The question is at which share of In replaced by Ga the lattice parameter b of InSe (P-6m2) reaches 3.87 Å, within 0.01 Å. Calculations with r2SCAN+D3(BJ) in VASP answer it. Runs could be performed at 0, 12.5, 50, 87.5 and 100 % and at no other settings.

The first run, at 12.5 %, gives 3.99 Å.

The value is too high, but one run cannot show the direction. A second run at 50 % gives 3.87 Å. This lies within the tolerance, and the search ends after two runs.